To find the biaxial strain in the (001) plane at which CrN (I4/mmm) attains a mean nearest-neighbour distance of 2.0184 Å, within 0.0040 Å, we performed a series of PBEsol calculations with VASP. Since runs are possible only at -4.5, -3, -1.5 and 0 %, the answer is restricted to these values.

We began at 0 %, where the calculation yields 2.0295 Å. It is known that stretching a crystal usually moves its atoms apart. As the current result was too high, this pointed to −3 % as the next setting, and the run there gave 1.9781 Å. The results at −3 % and 0 % enclose the target, and a run at −1.5 %, between these two, gives 2.0087 Å. The search ended without a suitable setting. The results for the neighbouring settings −1.5 % and 0 % bracket the target of 2.0184 Å, but neither lies within the tolerance. The closer of the two is −1.5 %, at 2.0087 Å, and linear interpolation between them places the target at about −0.8 %.